Using HSE06@PBE in GPAW, we calculate the electron affinity of 10 films that contain phosphorus one at a time until one reaches 3.46 eV, within 0.05 eV. Before these calculations, the structures were relaxed with PBE, which is not the method used for the values themselves.

Earlier calculations provide the band gap for each of the candidates, which we collect in the table below.

```json
[
  {"candidate": "Ga5InAs3P3(10-10)", "crystal structure": "P31m", "film": "6.0 Å", "band gap (eV)": 1.615},
  {"candidate": "Al2GaP2N(100)", "crystal structure": "I-4m2", "film": "7.3 Å", "band gap (eV)": 1.658},
  {"candidate": "Al6As5P(010)", "crystal structure": "Cm", "film": "18.1 Å", "band gap (eV)": 1.652},
  {"candidate": "GaInP2(100)", "crystal structure": "Pmn2_1", "film": "8.1 Å", "band gap (eV)": 2.384},
  {"candidate": "LiPN2(110)", "crystal structure": "I-42d", "film": "8.1 Å", "band gap (eV)": 4.378},
  {"candidate": "Ga2InP3(110)", "crystal structure": "Cmc2_1", "film": "3.9 Å", "band gap (eV)": 2.914},
  {"candidate": "ZnGeP2(110)", "crystal structure": "I-42d", "film": "7.8 Å", "band gap (eV)": 1.373},
  {"candidate": "GaBPN(11-20)", "crystal structure": "R3m", "film": "8.0 Å", "band gap (eV)": 1.698},
  {"candidate": "Ga5AsP4(100)", "crystal structure": "Imm2", "film": "3.9 Å", "band gap (eV)": 2.538},
  {"candidate": "AlGa2AsP2(11-20)", "crystal structure": "P3m1", "film": "5.9 Å", "band gap (eV)": 1.130}
]
```

Within films that contain phosphorus, those with a larger band gap have in earlier results mostly shown a smaller electron affinity, so the band gap serves as a guide when choosing among the candidates.

1. Beginning with LiPN2(110), we find an electron affinity of 2.66 eV.
2. The result is too low, so we pick Ga2InP3(110), which has a smaller band gap of 2.914 eV. Its calculation gives 3.22 eV.
3. The linear estimate from the last two results is a band gap of roughly 2.287 eV. Among those left, GaInP2(100), at 2.384 eV, is nearest, and its calculation gives 3.47 eV.

This crystal satisfies the target of 3.46 eV, which ends the search.